The task is to find, among 12 films that contain aluminium, one whose electron affinity is 3.45 eV within 0.07 eV. Calculations use r2SCAN in the unnamed plane-wave code, one crystal at a time. For each candidate, the band gap from earlier calculations is as follows.

| candidate | crystal structure | film | band gap (eV) |
|---|---|---|---|
| Al5As3P2(11-20) | R3m | 8.0 Å | 1.60 |
| Sc5AlN6(100) | C2/m | 6.6 Å | 0.86 |
| AlGaBi2(11-20) | P3m1 | 6.7 Å | 0.44 |
| Al2GaIn3N6(010) | Cm | 14.9 Å | 1.06 |
| ZnAlNO(100) | Pca2_1 | 13.7 Å | 2.16 |
| Al2Ga3InSb6(010) | Cm | 19.7 Å | 0.77 |
| AlGaInP3(110) | C222_1 | 10.6 Å | 0.91 |
| TaAlO4(010) | Pbcn | 5.6 Å | 5.05 |
| NaAlO2(11-20) | R-3m | 4.3 Å | 2.96 |
| Al3SbAs2(11-20) | P3m1 | 4.1 Å | 2.13 |
| Al2CuAgTe4(100) | I-42m | 12.1 Å | 0.97 |
| Al3GaO6(11-20) | R-3 | 4.9 Å | 4.11 |

Earlier results for films that contain aluminium show that those with a larger band gap mostly have a smaller electron affinity. This guides the choice here.

The search starts with Al2GaIn3N6(010), which gives 4.18 eV.

The result exceeds the target, so the search moves to a larger band gap: ZnAlNO(100) (2.16 eV) yields 3.49 eV.

This is the crystal the search was for, and no further candidate is checked.